## Finding a crystal with a chosen maximum zone-centre phonon frequency without LO shift among crystals with the half-Heusler structure

Among 10 crystals with the half-Heusler structure, we search for one with a maximum zone-centre phonon frequency without LO shift of 149.6 cm⁻¹ within 4.0 cm⁻¹, calculating each candidate separately with SevenNet-0 in SevenNet. The following table gives the known mean atomic mass of each candidate.

```
candidate  mean atomic mass (u)
HfZnSb                      122
AlCuAg                       66
CaMgGe                       46
KAgO                         54
KInRh                        86
AlCuAu                       96
NaAgO                        49
AlGaAu                       98
LuHgSn                      165
LiAgO                        44
```

The next candidate was chosen using a trend from earlier results for crystals with the half-Heusler structure: a higher mean atomic mass mostly goes with a lower maximum zone-centre phonon frequency without LO shift.

The first calculation, for KInRh, gives 160.4 cm⁻¹. The value lies above the target. The next candidate, AlCuAu, has a higher mean atomic mass of 96 u and gives 230.9 cm⁻¹. Contrary to the rule of thumb, the result for AlCuAu is further from the target. This means the mean atomic mass is not all that counts, and another candidate is needed. Since the value is too high, the next candidate is LuHgSn, with a higher mean atomic mass of 165 u. Its result is 121.1 cm⁻¹. This is too low, so a crystal with a lower mean atomic mass is next: HfZnSb, whose mean atomic mass is 122 u. It gives 147.5 cm⁻¹. The search stopped here, since this crystal gives the required value within the tolerance.